We want to know the pressure for which the linear thermal expansion coefficient at 300 K of Re (hcp) comes to 8.36 ×10⁻⁶/K within 0.10 ×10⁻⁶/K. Calculations with PET-OMAD-S, carried out in UPET, will tell us. Only 0, 2, 4 and 8 GPa are available as settings for the runs, and any answer must be chosen from among them.

As a starting point we take 0 GPa, and the result is 6.85 ×10⁻⁶/K. Run one took an extreme setting and fell short. Settings on one side are all that is left. Trying 2 GPa gives 7.77 ×10⁻⁶/K. A linear estimate from the last two runs puts the target at roughly 3.3 GPa. The nearest setting available is 4 GPa, which gives 8.18 ×10⁻⁶/K. We are closer now, but not yet there, so we continue in the same direction to 8 GPa and obtain 8.66 ×10⁻⁶/K. The search ends without a match. The neighbouring settings 4 GPa and 8 GPa give results on either side of the target of 8.36 ×10⁻⁶/K, but neither falls within the tolerance. The closer of the two is 4 GPa, with 8.18 ×10⁻⁶/K, and a straight line between the two results would reach the target at about 5.5 GPa.